**Biaxial strain in the (0001) plane as a control on the in-plane stress of TiCrAlC (P-3m1)**

The target is an in-plane stress of 6.1 GPa for TiCrAlC (P-3m1), within 0.7 GPa. We calculate with PBE in VASP 6.6.1 to locate the biaxial strain in the (0001) plane that gives it. Runs are available at -2, -1, +1 and +2 % and at no other setting.

We start at -1 % and obtain -3.4 GPa. The value so far is too low. Since more stretching needs more tensile stress, the search moves to +2 %, which gives 6.3 GPa. That meets the target of 6.1 GPa within the tolerance, and the search stops after two runs.